**Finding a crystal with a target volume per atom among crystals that contain oxygen**

The question is which of 12 crystals that contain oxygen has a volume per atom of 10.6 Å³, within 0.1 Å³. The volume per atom was calculated for one candidate at a time, with TPSS in VASP 6.6.1.

Each candidate's mean atomic mass, which was available beforehand, is given below.

| candidate | structure | mean atomic mass (u) |
|---|---|---|
| HfPbO3 | cubic perovskite | 87 |
| K2ZrRuO6 | Fm-3m | 37 |
| HfTi3O8 | Immm | 38 |
| HfO2 | Pbca | 70 |
| AlInO3 | R3m | 38 |
| BaO | rock salt | 77 |
| ZrTiO4 | P-4m2 | 34 |
| Sr2ZrTiO6 | Fm-3m | 41 |
| HfTiPb2O6 | Fm-3m | 74 |
| LiGaO2 | I4_1/amd | 27 |
| SrCaZrTiO6 | F-43m | 36 |
| TaSi2BiO8 | I-4m2 | 48 |

Among crystals that contain oxygen, a higher mean atomic mass has generally gone together with a larger volume per atom in earlier results. The selection here is guided accordingly. For the first candidate, HfTiPb2O6, the volume per atom comes out as 13.1 Å³. Since the result is above the target, I chose a crystal with a lower mean atomic mass, namely TaSi2BiO8 (48 u), which gave 11.7 Å³. Draw a straight line through the last two points. It reaches the target at a mean atomic mass of roughly 28 u. LiGaO2, at 27 u, is the closest match left. It gives 8.8 Å³. A linear estimate from the last two points places the target near a mean atomic mass of 40 u. The closest remaining candidate is Sr2ZrTiO6, at 41 u, which yielded 13.2 Å³. A linear estimate from the last two results points to a mean atomic mass near 33 u. The closest remaining candidate is ZrTiO4, at 34 u, which gives 10.6 Å³. With this result, the crystal sought has been found, after five runs.